At which biaxial strain in the (111) plane does the volume per atom of Ba2YNbO6 (Fm-3m) reach 15.844 Å³, within 0.010 Å³? Calculations with RPBE in VASP answer this. Calculations are available only at -0.5, 0, +0.5 and +1 %.

At 0 %, the first run gives 15.938 Å³.

So far the result is too high, and stretching a crystal usually gives it more volume. The search therefore continues with -0.5 %, giving 15.845 Å³.

That lies close enough to the target of 15.844 Å³, and the search stops here.